**The strain along [111] under uniaxial stress that gives Na2Te (antifluorite) a chosen minimum optical phonon frequency**

At which strain along [111] under uniaxial stress does the minimum optical phonon frequency of Na2Te (antifluorite) reach 134 cm⁻¹? A deviation of 1 cm⁻¹ is allowed. The runs use PBE in VASP. The settings at which a calculation may be performed are restricted to 0, +0.8, +1.6 and +2.4 %.

At +0.8 %, the first run yields 130 cm⁻¹.

The value is too low. With one run, the direction is open. A second run at 0 % yields 133 cm⁻¹. The target is 134 cm⁻¹, and this is within the tolerance. We stop here.